## Tuning the volume per atom of Ni3PdSi2 (P-3m1) by pressure

We ask at which pressure the volume per atom of Ni3PdSi2 (P-3m1) reaches 11.814 Å³, within 0.020 Å³, and answer with PBE calculations in VASP. Runs are available at 0, 1.5, 3, 4.5 and 6 GPa and at no other setting.

We start at 4.5 GPa and obtain 11.628 Å³. The value so far is too low. Since pressure lowers the volume per atom, the search moves to 3 GPa, which gives 11.714 Å³.

The linear estimate from the last two runs points to about 1.3 GPa, so we run at 1.5 GPa, the closest available setting. It yields 11.806 Å³. This falls inside the tolerance, and no further run is needed.